The strain along [0001] under uniaxial stress is varied until the minimum direct gap of Si3Ge3N8 (P-6), calculated with LDA in SIESTA 5.4.2, lies within 0.007 eV of 2.866 eV. The crystal structures come from an earlier relaxation with PBE. Calculations are available only at -2, -1, 0, +1 and +2 %.

The search starts at +2 %, which gives 2.802 eV.

Too low at the end of the range: the first run leaves only one side to search. Running +1 % next gives 2.864 eV.

This is within the tolerance, so the search ends after two runs.